Target: an effective electron mass of 0.42 mₑ, within 0.01 mₑ, among 11 crystals that contain thallium. Method: PBEsol in the unnamed code, one candidate per run.

The following values of minimum direct gap come from earlier calculations on the candidates.

```
candidate         structure  minimum direct gap (eV)
Y2TlCuS4               Cmcm                      1.1
KTl2AsO4              I-42m                      0.9
LuTlTe2              I4/mcm                      0.9
Ba2NaTlI6            P4/mmm                      2.6
KTlAs2F12               P-1                      5.1
Tl2SnCl6              Fm-3m                      2.3
TlCl              rock salt                      2.1
ZnTlF3     cubic perovskite                      3.9
InTlS2               I4/mcm                      0.7
Tl2ICl                 Amm2                      1.6
KTlPb2I6             P4/mmm                      1.3
```

In earlier results for crystals that contain thallium, those with a larger minimum direct gap mostly also had a larger effective electron mass. This trend is used to decide which candidate to try next.

Tl2ICl is calculated first, and its effective electron mass is 0.32 mₑ. The value is too low. We move to a larger minimum direct gap and take Tl2SnCl6 (2.3 eV), which gives 0.42 mₑ. The result matches the target of 0.42 mₑ within the tolerance, and this crystal is the one sought. The search ends after two runs.